Among 10 crystals of the NiAs type that contain tellurium, the search looks for one whose density of states near the Fermi level comes to 0.630 states/eV per atom, give or take 0.020 states/eV per atom, calculating candidates one by one with PBEsol in the unnamed plane-wave code. For every candidate, the mean nearest-neighbour distance is known from previous calculations, as the following table shows.

```
candidate  mean nearest-neighbour distance (Å)
CoTe                                     2.577
HfTe                                     2.877
CrTe                                     2.760
MnTe                                     2.769
GeTe                                     2.975
LaTe                                     3.227
ZrTe                                     2.898
PtTe                                     2.787
TiTe                                     2.758
ZnTe                                     2.837
```

The choice is guided by a trend seen in earlier results for crystals of the NiAs type that contain tellurium: those with a larger mean nearest-neighbour distance mostly have a lower density of states near the Fermi level.

The search starts with PtTe, which gives 0.548 states/eV per atom. The value lies below the target. A smaller mean nearest-neighbour distance is needed, and TiTe, with 2.758 Å, gives 0.633 states/eV per atom. This is within the tolerance of the target value, so this crystal is the answer.